**Which of the crystals of space group C2/m has the volume per atom I am after**

Question for this entry: which of the 10 crystals of space group C2/m reaches a volume per atom of 8.24 Å³ (within 0.40 Å³)? Each candidate gets its own PBE calculation in the unnamed plane-wave code.

I list the known mean atomic mass of every candidate here:

\begin{tabular}{lr}
\hline
candidate & mean atomic mass (u) \\
\hline
CdPb5Te6 & 160 \\
Li4MnCo3O8 & 24 \\
FePd & 81 \\
Al4Pt3 & 99 \\
ZrO2 & 41 \\
AlIn2N3 & 50 \\
Si3Ge2 & 46 \\
Fe3CoNi2 & 57 \\
Ga3Pd7 & 95 \\
Cr2CoAuO4 & 53 \\
\hline
\end{tabular}

Among crystals of space group C2/m, a higher mean atomic mass has mostly gone with a larger volume per atom in earlier results, so I let that guide the choice.

1. Candidate 1 is AlIn2N3. Result: 11.69 Å³.
2. To bring the value down I chose Li4MnCo3O8, whose mean atomic mass of 24 u is lower. Its result is 8.44 Å³.

This is within tolerance, so the search ends here after two runs.